## Finding the biaxial strain in the (001) plane that gives RbCdSb (P4/nmm) the wanted mean nearest-neighbour distance

For RbCdSb (P4/nmm), we search for the biaxial strain in the (001) plane that gives a mean nearest-neighbour distance of 3.174 Å, within 0.003 Å. Each run uses PBEsol in GPAW. The workflow accepts only -1.2, 0, +1.2 and +2.4 % as settings, so the answer has to come from this list.

The first run, at +2.4 %, gives 3.208 Å. With the value too high, we turn to +1.2 %, because stretching a crystal usually moves its atoms apart. This run gives 3.191 Å. A straight line through the last two points meets the target at roughly 0.0 %. At 0 %, the nearest setting, we get 3.173 Å. That is close enough to the target of 3.174 Å, and the search ends.